Setting the pressure to reach a chosen mean nearest-neighbour distance in Y2CdS4 (spinel)

The task is to set the pressure so that the mean nearest-neighbour distance of Y2CdS4 (spinel) is 2.591 Å, give or take 0.001 Å. We use r2SCAN+D3(BJ)-ATM calculations in the unnamed code. Only the following settings are possible for the runs: 0, 0.5, 1 and 1.5 GPa.

The first result, at 0 GPa, is 2.605 Å.
The result was too high, so the setting had to change. From physics, pressure usually brings the atoms closer together. This points to 1 GPa, which gave 2.591 Å.
This is within the tolerance, and the search is finished.